Here 10 films that contain lithium are searched for a minimum direct gap of 3.5 eV, within 0.1 eV. PBE runs in the unnamed plane-wave code take them one after another.

The mean nearest-neighbour distance of every candidate is known from earlier calculations and listed below.

```
candidate         crystal structure                     film  mean nearest-neighbour distance (Å)
Ca4LiGaAs4(010)                  Cm                    4.2 Å                                2.631
LiNbO3(11-20)                   R3c                    5.2 Å                                1.879
Li2S(110)              antifluorite                    4.0 Å                                2.370
BaLi2GeS4(100)                I-42m                   10.0 Å                                2.409
Li2TaSbO6(11-20)                R-3                    7.8 Å                                1.925
SrLiSbS3(001)                P2_1/c                   12.1 Å                                2.535
Li2Nb2SO5(10-11)                  –    9 Å, S at the surface                                1.951
Li5Zn7Cu2P7(110)                  –  14 Å, Cu at the surface                                2.438
LiMgP(10-10)                  P-62m                   11.3 Å                                2.530
LiZnP(110)             half-Heusler                   14.2 Å                                2.452
```

For films that contain lithium, a larger mean nearest-neighbour distance has mostly come with a smaller minimum direct gap in earlier results, and the choice uses this. Starting with Li2Nb2SO5(10-11) gives 2.6 eV. To bring the value up, the next candidate has a smaller mean nearest-neighbour distance: LiNbO3(11-20) (1.879 Å). It returns 3.4 eV. That matches 3.5 eV within the tolerance, so this is the crystal.